Among 13 crystals of space group R3m, which one has a mean nearest-neighbour distance of 2.146 Å, within 0.020 Å? To answer this, we calculate the mean nearest-neighbour distance with GFN1-xTB in tblite 0.8.0, one candidate after another.

For every candidate, the mean atomic mass is already known. The table lists it.

\begin{tabular}{lr}
\hline
candidate & mean atomic mass (u) \\
\hline
Al4As3N & 43.34 \\
AlIn4P5 & 64.11 \\
Ga4InAs5 & 76.83 \\
Al7As6P & 47.81 \\
Al3GaInAs5 & 64.01 \\
Si3Ge4Sn & 61.69 \\
Al8As5P3 & 42.71 \\
Si3Ge2PbC2 & 57.59 \\
B5PN4 & 14.11 \\
Ge5Sn4C & 85.00 \\
AlIn6As2P5 & 72.90 \\
GaIn4As3P2 & 81.57 \\
NbSi3Ge3C & 50.88 \\
\hline
\end{tabular}

Among crystals of space group R3m, a higher mean atomic mass mostly goes with a larger mean nearest-neighbour distance. We use this to guide the search.

A first calculation, for B5PN4, gives a mean nearest-neighbour distance of 1.597 Å.

Too low. We move to a higher mean atomic mass and select Si3Ge2PbC2, with 57.59 u. There the value is 2.152 Å.

This is the crystal we were looking for.